### Search among crystals of space group P4/nmm for a target elastic constant C33

Target: elastic constant C33 of 162.7 GPa (tolerance 10.0 GPa). Candidates: 8 crystals of space group P4/nmm. Method: PBE, VASP, one candidate per run.

Table: volume per atom per candidate, from earlier calculations.

```
candidate  volume per atom (Å³)
SrGeN2                     14.4
CsLiBrCl                   32.3
ZrSiS                      17.1
ZrSiSe                     18.8
ZrSiTe                     23.1
ZrIrP2                     16.1
TaRuN                      12.2
ZrSiO                      13.4
```

In earlier results for crystals of space group P4/nmm, volume per atom and elastic constant C33 mostly move in opposite directions: a larger volume per atom means a lower elastic constant C33. This informs which candidate is tried. Candidate 1: ZrSiSe, result 57.9 GPa. Below target. A candidate with a smaller volume per atom is taken: ZrSiO, volume per atom = 13.4 Å³, giving 403.4 GPa. A straight line through the last two results puts the target at a volume per atom of about 17.2 Å³. Of the candidates left, ZrSiS comes nearest, at 17.1 Å³, and it gives 186.0 GPa. Status: no match. Expected volume per atom range, from the results so far and the search rule: 17.1 Å³ to 18.8 Å³. Untried candidates in that range: none. Closest result: ZrSiS, with 186.0 GPa.